**Thickness of a film with (11-20) faces needed to reach a target mean nearest-neighbour distance for MgZnSeS (P3m1)**

For MgZnSeS (P3m1), runs with PBE in VASP search for the thickness of a film with (11-20) faces that brings the mean nearest-neighbour distance to 2.415 Å, within 0.004 Å. Sampling is restricted to 4, 8.1, 12.1 and 16.1 Å, with nothing in between.

The search begins at 4 Å, with a result of 2.339 Å. With the first run at a limit of the range and its value too low, the remaining choices all lie on one side. The run at 12.1 Å yields 2.402 Å. That step went the right way but not far enough, so 16.1 Å is next. It gives 2.413 Å. This falls within the tolerance, so the search for 2.415 Å ends with three runs.